Finding the biaxial strain in the (0001) plane that gives GaIn3S6 (R3) a chosen density

The goal here is to find the biaxial strain in the (0001) plane at which GaIn3S6 (R3) has a density of 4.679 g/cm³, within 0.020 g/cm³. We answer this with PBEsol, using GPAW. Calculations are available at -3, -1.5, 0, +1.5 and +3 % and at no other settings.

At 0 %, the first run gives a value of 4.822 g/cm³. At this point the value is too high. It is known that stretching a crystal usually lowers its density, so the search moves to +1.5 %. The result there is 4.744 g/cm³. From the last two runs, a linear estimate gives about +2.7 %. The run at +3 %, the nearest setting available, yields 4.668 g/cm³. With this result close enough to 4.679 g/cm³, the search ends after three runs.